Search over share of Pd replaced by Au for a target volume per atom in PdPt4 (R-3m)

The question is at which share of Pd replaced by Au the volume per atom of PdPt4 (R-3m) reaches 14.93 Å³, within 0.03 Å³. Calculations with EAM in LAMMPS answer it. Runs are available only at 0, 33.3, 66.7 and 100 %.

The first run, at 66.7 %, gives 15.30 Å³.

The result is too high. To learn the direction, a second run is made at 0 %. It gives 14.94 Å³.

No further runs are needed. The tolerance is met.